# Search among sheets that contain tellurium for a target electron affinity

Among 11 sheets that contain tellurium, one with an electron affinity of 4.239 eV ± 0.030 eV is to be found. PBE calculations in GPAW are made for one candidate at a time. Prior to these calculations, the structures were relaxed with rev-vdW-DF2.

Values of band gap, known for each candidate from previous calculations, are summarised in the following table.

```
candidate	form	band gap (eV)
GaTe	3 layers	0.686
SnSb2Te4	parallel, Te over Sb	0.430
PbSb2Te4	parallel, Te over Te	0.618
VTe2	single layer	0.242
GeBi2Te4	parallel, Te over Te	0.956
Sb4Te3Se3	2 layers	0.369
GeSnSb4Te8	single layer	0.609
SnBiSbTe4	2 layers	0.428
WTe2	3 layers	0.926
WMoTe4	2 layers	0.990
CdPTe3	single layer	0.734
```

Previous calculations on sheets that contain tellurium mostly show a smaller electron affinity for those with a larger band gap. The search was guided accordingly.

1. For GeSnSb4Te8, the first candidate, an electron affinity of 3.909 eV is calculated.
2. The result is below the target. Sb4Te3Se3, whose band gap is smaller (0.369 eV), is calculated next, and 4.388 eV is obtained.
3. Fitting a straight line to the last two results gives a band gap of about 0.444 eV. So SnSb2Te4 is next, at 0.430 eV. Its result is 4.255 eV.

This crystal matches the target of 4.239 eV within the tolerance and is taken as the result of the search.